Objective: identify which of 8 crystals of space group Cmmm that contain oxygen has a shear modulus of 111.03 GPa, within 2.00 GPa. The shear modulus is calculated with PET-OMAD-S in UPET, one candidate at a time.

For each candidate, mean nearest-neighbour distance is already available from earlier calculations:

| candidate | mean nearest-neighbour distance (Å) |
|---|---|
| Mg3ZnO4 | 2.1049 |
| WSnO4 | 2.0079 |
| ReWO6 | 1.8789 |
| SnSeO4 | 2.0371 |
| BiVO4 | 1.9412 |
| ZrSiO4 | 1.8499 |
| TaWO4 | 1.9864 |
| Si3GeO8 | 1.7812 |

Among crystals of space group Cmmm that contain oxygen, mean nearest-neighbour distance and shear modulus mostly move in opposite directions in earlier results: a larger mean nearest-neighbour distance goes with a lower shear modulus. The search uses this.

First run: SnSeO4, giving 51.38 GPa.

To raise the value, a crystal with a smaller mean nearest-neighbour distance is taken: ReWO6, at 1.8789 Å. Its result is 112.38 GPa.

The target of 111.03 GPa is met by this crystal, and the search stops here.